**The in-plane stress of Na2Ti2Sb2O (I4/mmm) as a function of biaxial strain in the (001) plane**

The aim is to find the biaxial strain in the (001) plane at which the in-plane stress of Na2Ti2Sb2O (I4/mmm) reaches -3.8 GPa, within 0.3 GPa. This is determined by a series of PBE calculations in Quantum ESPRESSO. Within this study, a crystal can be evaluated at -2.4, -1.2, +1.2 and +2.4 % only.

The first run, at +1.2 %, gives 1.7 GPa. The result up to this point is too high. Given that more stretching needs more tensile stress, the setting -1.2 % is examined next. It gives -1.8 GPa. A linear estimate from the two latest runs gives approximately -2.6 %. The nearest available setting is -2.4 %, where the result is -3.7 GPa. This is within the tolerance around the target, and no further runs are needed. The search required three runs in total.